We want the pressure at which the band gap of ScGa2InO6 (R3) reaches 2.924 eV, within 0.020 eV. PBE calculations in CP2K answer this. The crystal structures come from an earlier relaxation with PBEsol. We can run the calculation only at 0, 3, 6 and 12 GPa.

The search starts at 0 GPa, with a result of 2.810 eV. With the first run placed at the extreme end of the range and its result too low, the search could only move in one direction. 3 GPa was therefore tried next, giving 2.929 eV.

The result is within the tolerance, so no further run is needed. An interpolation gives about 2.87 GPa for exactly 2.924 eV.